Candidates are drawn from 13 crystals that contain oxygen, and for each in turn the volume per atom is calculated with r2SCAN in VASP 6.6.1. The aim is a value of 9.880 Å³, within 0.400 Å³.

The mean atomic mass of each candidate is already known and is listed below.

```
candidate,structure,mean atomic mass (u)
Mo2As2O,R-3m,71.55
MgHg3O4,Pmmm,86.26
ScGaIn2O6,Cm,44.03
ZrSiGe2O6,Pmm2,36.06
Ti2SnPb3O9,P4/mmm,65.34
Cu2O3,Pn-3m,35.02
Sr2ZrTiO6,Fm-3m,41.03
NaBiO3,R-3,55.99
GePb2O6,C222,64.78
MgNi2O4,spinel,29.38
HfSi2GeO8,Pmmm,36.27
V2Pb3O8,C2,65.50
AgNbO3,R3c,49.75
```

Earlier results for crystals that contain oxygen show that those with a higher mean atomic mass mostly have a larger volume per atom. This guides the choice of candidate. For ZrSiGe2O6, the first candidate, the volume per atom comes out at 12.334 Å³. The value lies above the target, so MgNi2O4, whose mean atomic mass of 29.38 u is lower, is calculated next, giving 9.860 Å³. That result is within the tolerance, and this crystal is therefore the one sought.